# Identifying, among crystals of space group P2/m, a crystal of given formation energy

The task is to find which of 16 crystals of space group P2/m has a formation energy of −1.7946 eV/atom, within 0.1000 eV/atom. The formation energy is calculated for one candidate at a time with SevenNet-l3i5 in SevenNet 0.13.0.

The table below gives the known mean atomic mass of every candidate.

```
candidate  mean atomic mass (u)
AlGaCu2O4                 35.97
Sr4ZrHfO8                 53.44
HfTiV2N4                  48.03
GeSn3O8                   46.40
Zr3SiO8                   35.81
Co3Ni5                    58.78
FeCoNi                    57.82
Hf3SiO8                   57.63
Ti3SiO8                   24.97
Co3Ni4Cu                  59.39
SiSn3O8                   42.68
TiNbMo2                   83.17
CoNi2WSi8                 48.74
ReMoSe2C2                 77.35
ZrSiGe2O8                 32.71
TaAsP                     95.62
```

Within crystals of space group P2/m, earlier results associate a higher mean atomic mass mostly with a higher formation energy, which guides the choice.

The search begins with ZrSiGe2O8, which gives −2.1412 eV/atom. This is below the target, so a crystal with a higher mean atomic mass is taken next: AlGaCu2O4, with a mean atomic mass of 35.97 u. It gives −1.7002 eV/atom. This lies within the tolerance, which identifies this crystal as the one sought.